## The pressure at which SiH9C3Cl (P2_1/m) attains a given band gap

The question is at which pressure the band gap of SiH9C3Cl (P2_1/m) reaches 6.057 eV, within 0.020 eV. Calculations with BLYP+D3 in SIESTA 5.4.2 answer it. The calculations start from structures relaxed earlier with HSE06+D3. No settings other than 0, 0.5, 1 and 1.5 GPa were accessible to the calculations.

The initial run at 0.5 GPa yields 6.183 eV. Since the value is too high and one run leaves the direction open, the next run is at 1.5 GPa, giving 6.382 eV. By a linear estimate from the last two runs, the target lies at about -0.13 GPa. The nearest setting, 0 GPa, yields 6.061 eV. The result meets the target of 6.057 eV within the tolerance, so the search stops here.